The pressure at which TaNbO4 (Cmmm) has a volume per atom of 11.7 Å³ (tolerance 0.1 Å³) is determined from a series of PBE calculations with VASP 6.6.1. Calculations are available only at 0, 3, 6 and 9 GPa.

At 0 GPa, the calculation yields 12.2 Å³. The result is too high. The next setting, 3 GPa, was taken on the side indicated by the fact that pressure lowers the volume per atom. It gave 12.0 Å³. The target has not yet been reached in this direction. At 6 GPa, further on, the value is 11.9 Å³. Right direction, insufficient step. Continuing to 9 GPa gives 11.7 Å³. This satisfies the tolerance for the target value 11.7 Å³, and the search ends after four runs.